In this part we want to find the biaxial strain in the (100) plane at which the density of Ba2ZrTiO6 (P4/mmm) reaches 5.98 g/cm³, within 0.01 g/cm³. To answer this we ran calculations with PET-MAD-S 1.6 in UPET. Only the settings 0, +1, +2 and +3 % were possible for the runs.

At 0 %, the result is 6.15 g/cm³. Since stretching a crystal usually lowers its density and our value was too high, it made sense to try +1 % next. That run gave 6.06 g/cm³. A straight line through the last two runs reaches the target at about +1.9 %. The nearest setting we can use is +2 %, and it gives 5.98 g/cm³. We stopped here, since this result is within the tolerance. In total the search took three runs.